**Screening crystals of space group R3m for a target density of states near the Fermi level**

Here is how I searched 9 crystals of space group R3m for a density of states near the Fermi level of 0.166 states/eV per atom, within 0.030 states/eV per atom. The runs used r2SCAN in VASP, one candidate at a time. The table lists the volume per atom of every candidate. These values come from earlier calculations.

```
candidate  volume per atom (Å³)
NiBiO3                    11.57
NbMoSiC                   13.63
TaNb3VN5                  10.34
TaAlSiC                   13.14
Co3NiRu                   11.53
SiGeSn2                   28.09
InAgSe2                   28.31
HfTa2MoC4                 11.22
In4SbP2N                  25.11
```

The choice follows a trend seen for crystals of space group R3m: where the volume per atom is larger, the density of states near the Fermi level is mostly lower.

First up was NbMoSiC. The result was 0.820 states/eV per atom.

The value was too high, so the next candidate needed a larger volume per atom. SiGeSn2 has 28.09 Å³. Its result was 0.150 states/eV per atom.

The answer is SiGeSn2, with 0.150 states/eV per atom. I needed two runs in total.